# Lattice parameter a of LiCl (rock salt) versus share of Cl replaced by Br: search for a target value

For LiCl (rock salt), the share of Cl replaced by Br giving a lattice parameter a of 5.2560 Å (within 0.0200 Å) is determined by PBEsol calculations in VASP 6.6.1. Results can be obtained for 0, 25, 50, 75 and 100 %, but not for intermediate or other settings.

The run at 0 % comes first and gives 5.0607 Å.

With the value of the first run too low at the extreme setting, the search can proceed in one direction only. It continues with 50 %, giving 5.2492 Å. This satisfies the target within tolerance, and the search ends.